Among 11 crystals of space group P-31m, we look for one with an effective electron mass of 0.40 mₑ within 0.02 mₑ. r2SCAN calculations in VASP handle one candidate after the other. Earlier calculations supply these values of the minimum direct gap for the candidates:

```
candidate   minimum direct gap (eV)
PbAs2O6                         3.3
CaAs2O6                         4.7
Li2SnF6                         6.3
LiAlPb2O6                       0.4
CdAs2O6                         3.4
BaSb2O6                         3.9
PbSb2O6                         2.9
Nb2PbO6                         2.8
GaSiO3                          4.5
SrAs2O6                         4.6
Li3AlGa2O6                      5.7
```

For crystals of space group P-31m, earlier results link a larger minimum direct gap to a larger effective electron mass in most cases, and the choice of the next candidate follows this trend.

For SrAs2O6, the first candidate, the calculation yields 0.46 mₑ.

That is too high, so the next candidate has a smaller minimum direct gap: GaSiO3, at 4.5 eV. It gives 0.40 mₑ.

The result falls within the tolerance of the target, so this crystal is the one sought, found after two runs.